# Finding the thickness of a film with (110) faces that gives V2CN (P4/mmm) a target work function

Which thickness of a film with (110) faces brings the work function of V2CN (P4/mmm) to 3.82 eV, give or take 0.02 eV? The answer comes from PBEsol calculations in Quantum ESPRESSO 7.5. All structures were first relaxed with PBE, and these relaxed structures were used here. The data set covers 4.1, 6.2, 8.3 and 10.3 Å and no intermediate settings.

At 10.3 Å, the starting run gives 4.22 eV. A first run at the edge of the range gave a value that was too high. Because settings remain on one side only, 8.3 Å is tried next. It gives 4.09 eV. The change went the right way and fell short, so the search continues to 6.2 Å, where the result is 4.07 eV. Since the direction was right but the step too small, 4.1 Å comes next, with 3.82 eV. That result is close enough to 3.82 eV, and the search stops after four runs.